I look for the strain along [010] under uniaxial stress at which the uniaxial stress of CaHfPd4P4 (C2/m) comes to −1.10 GPa, within 0.20 GPa, using MACE-MPA-0 in MACE. Only the settings -2, -1, +1 and +2 % can be calculated here.

My first run is at −2 % and yields −2.11 GPa. So far the result is too low, and more stretching needs more tensile stress. I therefore tried +1 % next and got 1.01 GPa. A linear estimate from the last two runs puts the target near −1.0 %, so I run at −1 %, the closest available setting. It gives −1.07 GPa. With this, the search is done. The result is within the tolerance, and it took three runs.

I collect the runs from this section in the following table, in chronological order.

| strain (%) | uniaxial stress (GPa) |
|---|---|
| −2 | −2.11 |
| 1 | 1.01 |
| −1 | −1.07 |